The volume per atom of MnFeCo2Ni2Pt2 (P4/mmm) should come to 12.58 Å³, within 0.01 Å³. Calculations in the unnamed code with PBE show at which biaxial strain in the (001) plane this happens. Runs are possible only at -1.2, 0, +1.2 and +2.4 %.

Starting at -1.2 %, the calculation returns 12.48 Å³. With the value too low, the search turns to +1.2 %, because stretching a crystal usually gives it more volume. The run gives 12.68 Å³.

A straight line through the last two runs reaches the target near 0.0 %. The nearest available setting is 0 %, which gives 12.58 Å³. The result is close enough to the target of 12.58 Å³. The search stops here.